The question here is what biaxial strain in the (11-20) plane brings the mean nearest-neighbour distance of CoCu3 (R-3m) to 2.52 Å, within 0.01 Å. Runs with MEAM in LAMMPS are used to find it. Within this data set, results can only be looked up at -4.5, -3, -1.5 and 0 %.

The first setting tried is 0 %, and the result is 2.54 Å.
We know that stretching a crystal usually moves its atoms apart. With the value so far too high, the next run is placed at −3 %. It gives 2.48 Å.
Following a straight line through the two most recent runs, the target would be met at roughly −1.0 %. At −1.5 %, the nearest setting, the result is 2.52 Å.
This meets the target of 2.52 Å within the tolerance. The search took three runs in total.